**Searching among crystals that contain cadmium for a crystal with a given mean nearest-neighbour distance**

I search 14 crystals that contain cadmium for a mean nearest-neighbour distance of 2.29 Å, allowing 0.02 Å. One candidate at a time, I compute the mean nearest-neighbour distance with PET-MAD-S 1.6 in UPET.

The mean atomic mass of each candidate is already known and listed below.

```
candidate	structure	mean atomic mass (u)
CdPbTeS	P3m1	120
SrCd3O4	Pm-3m	61
K3MgCd2F9	P-3m1	36
BeCd2	Amm2	78
Cd4TeSe3	P3m1	102
Cd2Si2Sb3P	C2	85
Cd5TeSe2S2	I4mm	91
Cd4Te2SeS	P3m1	102
CdPdP4	Pc	57
Mg3Zn3CdHg5S12	P31m	74
SrCdSi	P-6m2	76
ScCd4	I4/m	99
Cd2SeS	Pmn2_1	84
Cd3Cl4F2	I4/mmm	57
```

Among crystals that contain cadmium, a higher mean atomic mass has mostly gone with a larger mean nearest-neighbour distance in earlier results, and this guides my choice. First I calculate SrCdSi: 2.88 Å. The result is above the target. Next I try K3MgCd2F9, whose mean atomic mass is lower (36 u), and obtain 2.25 Å. Too low. I move to a higher mean atomic mass and choose CdPdP4 (57 u), which gives 2.29 Å. That matches the target of 2.29 Å within the tolerance, so I stop here.